**Reaching a target surface energy in GaAs (zinc blende) by adjusting the thickness of a film with (110) faces**

We want to find the thickness of a film with (110) faces at which GaAs (zinc blende) has a surface energy of 0.44 J/m², give or take 0.01 J/m². To find it, we run PBE calculations in GPAW 26.7.0. The available settings are limited to 4.1, 8.2, 12.2 and 16.3 Å.

The first run, at 8.2 Å, gives 0.55 J/m². Too high so far. To see which way the value moves, we make a second run at 12.2 Å, which gives 0.56 J/m². Wrong direction. Switching to the other side, at 4.1 Å, we get 0.44 J/m². The result is close enough to the target, so we are done after three runs.